We search 12 crystals that contain selenium for a mean nearest-neighbour distance of 2.4544 Å, within 0.0200 Å, running MACE-MPA-0+D3(BJ) in MACE 0.3.16 on a single candidate at each step. The table below lists the known mean atomic mass for every candidate.

| candidate | structure | mean atomic mass (u) |
|---|---|---|
| ZnBeSe2 | R3m | 58.1 |
| Mo4Te3SeS4 | P3m1 | 81.2 |
| Bi2Te2Se | R-3m | 150.4 |
| MgZnCd2Se4 | P3m1 | 78.8 |
| Zn2TeSe | P3m1 | 84.3 |
| HgCdSe2 | Cm | 117.7 |
| Mg4TeSe3 | Cm | 57.7 |
| Hf2Sn2Se7S | Cm | 98.3 |
| Sb2Te2Se | Pm | 115.5 |
| Al2Ag2SeS3 | C2 | 55.6 |
| ZrHf4Se10 | P-3m1 | 106.3 |
| In8Te3Se3S2 | P3m1 | 100.1 |

The choice follows a trend in earlier results for crystals that contain selenium: where the mean atomic mass is higher, the mean nearest-neighbour distance is mostly larger as well. The first candidate is In8Te3Se3S2, with a mean nearest-neighbour distance of 2.6980 Å. Since the value is too high, the next choice is MgZnCd2Se4, with a lower mean atomic mass of 78.8 u. The calculation returns 2.5587 Å. Joining the last two results by a straight line gives a mean atomic mass of roughly 62.9 u. We take ZnBeSe2 (58.1 u), the nearest candidate left, and obtain 2.2807 Å. The search closes without a result after three runs. To reach 2.4544 Å, the crystal needs mean atomic mass between 58.1 u and 78.8 u, according to the results so far and the search rule. The untried candidates all fall outside that range. Of the computed crystals, MgZnCd2Se4 gives the closest value, 2.5587 Å.